We want to find the pressure at which PbSe (rock salt) has a density of 8.65 g/cm³, give or take 0.04 g/cm³. To get there, we run r2SCAN in GPAW 26.7.0. We can only run it at 0, 2, 4 and 6 GPa, so those are the settings to pick from.

We start at 0 GPa and get 8.09 g/cm³.

So far the result is too low. The physics helps here: pressure raises the density. Following that, we pick 2 GPa, which comes out at 8.39 g/cm³.

If you draw a straight line through the last two points, it reaches the target near 3.7 GPa. So we go to 4 GPa, the closest available, and get 8.65 g/cm³.

So we're within the tolerance, and that ends the search.